Candidate search for a specified band gap among crystals that contain tin

Among 14 crystals that contain tin, a crystal with a band gap of 3.13 eV, within 0.10 eV, was sought. Candidates were calculated one after another using PBE+D3(BJ) in ABINIT. The crystal structures had been relaxed with PBEsol before these calculations.

Each candidate is listed below with its mean atomic mass, which was known before the search.

| candidate | structure | mean atomic mass (u) |
|---|---|---|
| Cs2BaSnI6 | P4/m | 128.3 |
| Cs2SnPbBr6 | P4/mmm | 107.1 |
| K2SnPbO3 | C2 | 64.6 |
| SiSnC2 | R3m | 42.7 |
| CaSnB2O6 | R-3 | 27.6 |
| Li2Sn2O5 | Ccc2 | 36.8 |
| Cs2SnPbI6 | P4/m | 135.3 |
| Cs2SnI6 | Fm-3m | 127.3 |
| CaAl2SnO6 | R-3 | 30.9 |
| SnSiO4 | P6_3 | 35.1 |
| Si3Sn2C5 | R3m | 38.2 |
| Cs2SnPbI4Br2 | Pmmm | 125.9 |
| SnC | P6_3mc | 65.4 |
| CaAlSnBO6 | R3 | 29.3 |

Candidates were picked using a trend seen in earlier results for crystals that contain tin, where those with a higher mean atomic mass mostly showed a smaller band gap.

1. K2SnPbO3 was calculated first and gave 1.25 eV.
2. The value was too low. The search moved to a lower mean atomic mass with CaSnB2O6 (27.6 u), which gave 4.01 eV.
3. A straight line through the last two results put the target at a mean atomic mass of about 39.4 u. Of the remaining candidates, Si3Sn2C5 came nearest, with 38.2 u, and it gave 0.71 eV.
4. A straight line through the last two results gave about 30.4 u for the mean atomic mass at the target. The candidate left closest to this was CaAl2SnO6, at 30.9 u, and it gave 4.11 eV.
5. The last two results, joined by a straight line, suggested a mean atomic mass of about 33.0 u. The next run was therefore for SnSiO4, at 35.1 u, and gave 3.07 eV.

Its result lay close enough to the target of 3.13 eV, so this was the crystal that was looked for.